Objective: a transverse strain of -0.429 % ± 0.040 % for NiCu (P4/mmm), reached by adjusting the strain along [110] under uniaxial stress. Method: LDA, run in GPAW. The available settings are limited to -1, -0.5, +0.5 and +1 %, and no runs are possible in between.

The first run, at -1 %, gives 0.428 %. The result so far is too high, and a crystal that is stretched in one direction usually shrinks across it. On that basis the search continues with -0.5 %, which returns 0.212 %. By a linear estimate the target lies at about +0.98 %. The nearest setting, +1 %, is run next and gives -0.404 %. +1 % gives -0.404 %, which is within tolerance. The search is complete after three runs.